Control of change in volume per atom in Ti2AlCu (Pmmm) by pressure

For Ti2AlCu (Pmmm), the pressure is varied until the calculated change in volume per atom equals -8.4 % within 0.4 %. All runs use PET-MAD-S 1.6 in UPET. Only the following settings can be evaluated: 4, 8, 12 and 16 GPa.

The first run, at 4 GPa, gives -3.2 %. The opening run was placed at the end of the range and returned a value above the target. This leaves candidate settings on one side only. The run at 8 GPa follows and yields -5.9 %.

A straight line through the last two runs reaches the target at about 11.7 GPa. The nearest available setting is 12 GPa, which gives -8.3 %. The result is close enough to the target, and the search stops after three runs.